Among 13 crystals of space group I-4, one with a formation energy of -0.642 eV/atom (within 0.060 eV/atom) is sought. Candidates are calculated one after the other with r2SCAN in VASP.

From earlier calculations, mean nearest-neighbour distance is available for every candidate and is given in the table below.

```
candidate,mean nearest-neighbour distance (Å)
Sn9C,2.527
VZnCu2S4,2.270
CsLiTeO4,2.019
ZnHg4Te4Se,2.674
Hg2GeSnAs4,2.529
ZrZnCu2Se4,2.448
AlGaInBiSb4,2.756
MgCuAgSiSe4,2.392
Hg2GeSnP4,2.421
CaCu2GeTe4,2.660
ZrHfTiSiSe8,2.443
BaSrZrSnO6,2.203
Zn5Te4Se,2.557
```

Among crystals of space group I-4, mean nearest-neighbour distance and formation energy mostly rise together according to earlier results. This trend was used to pick the next candidate.

The first candidate is AlGaInBiSb4, for which a formation energy of -0.045 eV/atom is obtained.

The value is too high. A candidate with a smaller mean nearest-neighbour distance, ZnHg4Te4Se at 2.674 Å, was calculated next and yields -0.275 eV/atom.

From a straight line through the two most recent results, a mean nearest-neighbour distance of about 2.543 Å is expected to meet the target. Zn5Te4Se, with 2.557 Å, is nearest among those left and yields -0.615 eV/atom.

The search therefore stops here, since this is the crystal that was sought.